**A crystal with a prescribed shear modulus from among crystals of space group P2/m**

Among 16 crystals of space group P2/m, I looked for one with a shear modulus of 133 GPa within 4 GPa, calculating the shear modulus with SevenNet-0 in SevenNet for one candidate at a time.

From earlier calculations, I compiled the volume per atom of all candidates, as listed below.

```
candidate      volume per atom (Å³)
HfMo3N4                       10.45
TaNb3Se8                      23.51
CoNi2Pt                       12.26
Mn3ZnF8                       13.40
CrMoSe2C2                     14.68
TaNb3O8                       12.21
Hf4Ta3NbRe4                   18.73
TaW3                          16.63
CrMo3N4                        9.79
Ta3NbO8                       12.06
ScInCu2O4                     13.68
Fe4Ni5Pt                      11.71
Al3Co2CuRu2                   12.75
Ca3ZnCu2O6                    12.16
Li4Mg2ZnCdAg8                 17.31
TaNb3S8                       20.88
```

I chose candidates using a trend seen in earlier results for crystals of space group P2/m: those with a larger volume per atom mostly have a lower shear modulus. I began with Li4Mg2ZnCdAg8 and found a shear modulus of 8 GPa. The value falls short of the target. I therefore chose a candidate with a smaller volume per atom, namely CrMo3N4 (9.79 Å³), and obtained 132 GPa. With this result inside the tolerance, I identified this crystal as the one sought.